Which of 12 crystals of space group R-3m has a formation energy of -0.496 eV/atom, within 0.040 eV/atom? We calculate the formation energy for one candidate at a time with PBEsol in the unnamed code. The mean atomic mass is already known for each candidate.

```
candidate	mean atomic mass (u)
Ca6As3P	50
PtSnO2	86
ErVC2	61
Hf3Al4C6	55
Mg3ZnC4N8	19
TiMo2B6	34
Si5GeN8	23
Ag5AsBr2	97
GaInAs2	84
AlInBi2	140
Ti4C3O	30
MgCd3Se4	85
```

Earlier results on crystals of space group R-3m show mean atomic mass and formation energy rising together in most cases. So a higher mean atomic mass points to a higher formation energy.

1. Ca6As3P is tried first. Its formation energy is -0.901 eV/atom.
2. The result falls short of the target, so a higher mean atomic mass is needed. GaInAs2 has 84 u and gives -0.048 eV/atom.
3. A straight line through the last two results puts the target at a mean atomic mass of about 66 u. The closest remaining candidate is ErVC2, at 61 u. It gives -0.270 eV/atom.
4. That is too high. So we take a crystal with a lower mean atomic mass: Hf3Al4C6, at 55 u. It gives -0.516 eV/atom.

So this crystal is the one. The search took four runs.